### Finding the share of Zr replaced by Sn that gives Zr2Si2SO7 (Cm) a chosen lattice parameter b

The question here is which share of Zr replaced by Sn sets the lattice parameter b of Zr2Si2SO7 (Cm) to 6.70 Å, within 0.01 Å, and we answer it with PBE calculations in VASP. Calculations are possible at 0, 25, 50, 75 and 100 % and at no intermediate or further settings.

A first calculation at 100 % gives 6.80 Å.

A first result above the target at the outermost setting leaves only one direction open. The search therefore turns to 50 % and finds 6.77 Å.

The last step goes the right way but not far enough, so we continue to 25 % and obtain 6.71 Å.

This is close enough to the target of 6.70 Å, which ends the search after three runs.